To find the pressure that gives Sn3Se2S (P-3m1) a lattice parameter a of 4.1548 Å (within 0.0040 Å), I ran GPAW with PBEsol at several settings. The calculations can only be done at 0, 1.5, 3 and 4.5 GPa, so those are the values to pick from.

I began with a run at 3 GPa. It came out at 4.0936 Å.

The value is too low. From physics, pressure usually shortens the lattice parameters. So the next run uses 0 GPa. The result is 4.1540 Å.

This lies within the tolerance of the target. The search took two runs.